Calculations with PBEsol in GPAW are used to find the pressure at which Rb2SrSnIBr5 (Pmmm) has a minimum direct gap of 1.05 eV, to within 0.02 eV. The choice is limited to 0, 0.5, 1 and 2 GPa, because runs were possible only at these settings.

At 2 GPa, the first calculation gives 0.80 eV. With the first run at the limit of the range and its value too low, only the settings on the far side were left to try. 0.5 GPa came next and gave 1.04 eV. This is within the tolerance, so the search ended after two runs.